**Minimum direct gap of YSc2InN4 (I-4m2) as a function of strain along [110] under uniaxial stress**

Target: a minimum direct gap of 0.621 eV (tolerance 0.007 eV) for YSc2InN4 (I-4m2), adjusted through the strain along [110] under uniaxial stress. Method: PBE, Quantum ESPRESSO. The calculations used crystal structures that had been relaxed with PBEsol. The computed settings are restricted to -3, -2, -1 and 0 %.

Starting at 0 %, the calculation gives 0.769 eV. A value that is too high at the very end of the range leaves only the settings on one side to be tried, and the search accordingly moved to −1 %, where the result was 0.728 eV. A linear estimate based on the last two runs gives about −3.6 %. Of the available settings, −3 % is closest. It yields 0.620 eV. The result agrees with the target of 0.621 eV within the tolerance, so no further runs were made.